We search 12 crystals of space group P3m1 for one whose volume per atom equals 14.11 Å³ within 0.70 Å³. Each candidate requires a calculation with PBE, carried out in VASP. The mean atomic mass is already known for each candidate and is listed below.

| candidate | mean atomic mass (u) |
|---|---|
| ScAl2N3 | 23.49 |
| GaBi2Sb3S | 126.43 |
| Al3BP4 | 26.96 |
| Zr2AlN3 | 41.91 |
| Nb2PtSe5 | 96.97 |
| AlB2As3 | 45.56 |
| Be2CdO3 | 29.74 |
| Cd4S3 | 77.97 |
| SiC5 | 14.69 |
| LaY3O6 | 50.16 |
| Ga3As4Se | 73.48 |
| W2O | 127.89 |

In earlier results for crystals of space group P3m1, the mean atomic mass and the volume per atom mostly rise together: a higher mean atomic mass goes with a larger volume per atom. This is used to select the next candidate. For SiC5, taken first, the result is 7.29 Å³. This is too low, so a crystal with a higher mean atomic mass is chosen next: LaY3O6, with a mean atomic mass of 50.16 u. It gives 14.46 Å³. Since this is within the tolerance, this crystal is the one that was looked for.